## ZrO2 (P4_2/nmc): maximum zone-centre phonon frequency without LO shift as controlled by biaxial strain in the (001) plane

The aim is to find the biaxial strain in the (001) plane at which ZrO2 (P4_2/nmc) has a maximum zone-centre phonon frequency without LO shift of 595.3 cm⁻¹ (tolerance 4.0 cm⁻¹). Calculations were run with PBE in the unnamed code. The available settings are limited to -3, -1.5, 0, +1.5 and +3 %.

The search begins at 0 %, which yields 619.2 cm⁻¹.

The value is above the target. With only one point the direction is unclear, so -3 % is tried next, giving 679.3 cm⁻¹.

A straight line through the last two runs reaches the target at about +1.2 %. The nearest available setting is +1.5 %, which gives 604.5 cm⁻¹.

Still short of the target, though heading the right way. Continuing to +3 % gives 594.9 cm⁻¹.

The value is accepted, being within the tolerance, and the search ends.